This section describes a search for the share of Sn replaced by Ge that brings the density of Sn3N4 (P6_3/m) to 5.543 g/cm³, with a tolerance of 0.030 g/cm³. All runs use PBEsol in the unnamed code. Runs are restricted to the settings 0, 33.3, 66.7, 83.3 and 100 %.

At 83.3 %, a value of 5.411 g/cm³ is obtained in the first run.

As the value falls short of the target and the direction of change is not yet known, a further run at 33.3 % is carried out. It yields 5.728 g/cm³.

A straight line through the last two runs reaches the target at about 62 %. The nearest available setting, 66.7 %, is used next and gives 5.526 g/cm³.

This result is accepted as within the tolerance, and the search is concluded.